A crystal with a chosen density from among crystals of space group Pm

Among 10 crystals of space group Pm, we look for a density of 1.494 g/cm³, allowing 0.200 g/cm³. Candidates are calculated one after another with PET-OMat-S in UPET.

The candidates and their known mean atomic mass are as follows.

\begin{tabular}{lr}
\hline
candidate & mean atomic mass (u) \\
\hline
Mg5ZnSe5S & 51.15 \\
V3Co3Si2GeSn & 57.71 \\
Li2Sb2Se3S & 65.80 \\
Co3PtSi3Ge & 66.10 \\
PtIr3Ge4 & 132.78 \\
ZrHf2PdSi4 & 83.37 \\
KNaH4N2 & 11.77 \\
Ni2IrMoSi4 & 64.74 \\
Si4GeC3 & 27.63 \\
Ni2PdPtSiGe3 & 83.11 \\
\hline
\end{tabular}

For crystals of space group Pm, earlier results suggest that the density is mostly higher where the mean atomic mass is higher, and the search follows this trend. The first result, for Ni2PdPtSiGe3, is 9.312 g/cm³. The value is above the target. The next candidate should have a lower mean atomic mass. KNaH4N2 has 11.77 u, and it gives 1.544 g/cm³. This crystal is the one we were looking for, and the search ends here after two runs.